Search among crystals of space group P3m1 for a given minimum direct gap

Candidates are drawn from 13 crystals of space group P3m1, and for each in turn the minimum direct gap is calculated with PBE+D3(BJ) in SIESTA. The aim is a value of 0.29 eV, within 0.07 eV. For each candidate, the mean nearest-neighbour distance has already been calculated. The values are as follows.

\begin{tabular}{lr}
\hline
candidate & mean nearest-neighbour distance (Å) \\
\hline
ZnCdHgS3 & 2.4541 \\
Cd2TeSe & 2.6829 \\
In2SeS & 2.6196 \\
GeSiC2 & 1.9213 \\
SiPbC2 & 2.0159 \\
MgZnSeS & 2.4218 \\
Al4Te2SeS & 2.5272 \\
ZnCdSe2 & 2.5204 \\
ZnHgSeS & 2.4408 \\
MgSiN2 & 1.7928 \\
CdZnS2 & 2.3960 \\
MgCd2AsP & 2.6978 \\
GaAlP2 & 2.3682 \\
\hline
\end{tabular}

The choice is guided by earlier results for crystals of space group P3m1, in which a larger mean nearest-neighbour distance is mostly accompanied by a smaller minimum direct gap.

Al4Te2SeS is taken first. Its minimum direct gap is 1.31 eV. The value lies above the target, so MgCd2AsP, whose mean nearest-neighbour distance of 2.6978 Å is larger, is calculated next, giving 0.31 eV. The result falls within the tolerance of the target, so this is the crystal being sought.